I search 10 crystals that contain aluminium for a Debye temperature of 269.7 K ± 6.0 K, calculating one candidate after another with GFN1-xTB in tblite 0.8.0. For each candidate, the volume per atom is already known from earlier calculations:

| candidate | structure | volume per atom (Å³) |
|---|---|---|
| Al2GaIn2P5 | Cm | 23.3 |
| Al2In3As3P2 | R3m | 24.5 |
| AlGa2In2P5 | R3m | 23.5 |
| Al5SbP4 | I-4 | 21.9 |
| GaAlP2 | R3m | 21.9 |
| AlGa3SbAs3 | Amm2 | 24.6 |
| AlIn2P3 | I-4m2 | 24.6 |
| Al6GaBP8 | F-43m | 20.4 |
| Al4GaAs4P | R3m | 22.0 |
| AlGa5As6 | P3m1 | 23.7 |

Guide for the choice: in earlier results for crystals that contain aluminium, crystals with a larger volume per atom have mostly had a lower Debye temperature.

The first candidate is GaAlP2, and its Debye temperature comes out as 421.7 K. Above the target, so the next candidate should have a larger volume per atom. AlGa3SbAs3, at 24.6 Å³, gives 260.9 K. Drawing a straight line through the last two points, I expect the target at a volume per atom of roughly 24.5 Å³. I pick Al2In3As3P2 (24.5 Å³) and get 234.4 K. The result of Al2In3As3P2 moved away from the target, against the rule of thumb, so the volume per atom is not all that counts. Since the value falls short, I move to a smaller volume per atom and choose AlGa5As6 (23.7 Å³). The result is 270.3 K. The result is close enough to 269.7 K. I take this crystal as the answer.